Using PBE in VASP, we look for the strain along [0001] under uniaxial stress at which Cs2O (R-3m) reaches a band gap of 0.460 eV, allowing a deviation of 0.004 eV. Runs exist for -2, -1, 0, +1 and +2 % and for no other settings, so the question has to be answered on this grid.

At 0 %, the starting point, the result is 0.521 eV. This value lies above the target. One run alone does not tell us in which direction to go, so we try -1 % next and obtain 0.523 eV. The value moved away from the target, so the next setting is +1 %, on the opposite side. The result is 0.481 eV. A straight line through the last two runs reaches the target at about +2.0 %. The nearest setting available is +2 %, which gives 0.462 eV. With this value inside the tolerance, the search is complete after four runs.

The runs described above are listed in the next table in the order in which they were made.

<table>
<tr><th>strain (%)</th><th>band gap (eV)</th></tr>
<tr><td>0</td><td>0.521</td></tr>
<tr><td>-1</td><td>0.523</td></tr>
<tr><td>1</td><td>0.481</td></tr>
<tr><td>2</td><td>0.462</td></tr>
</table>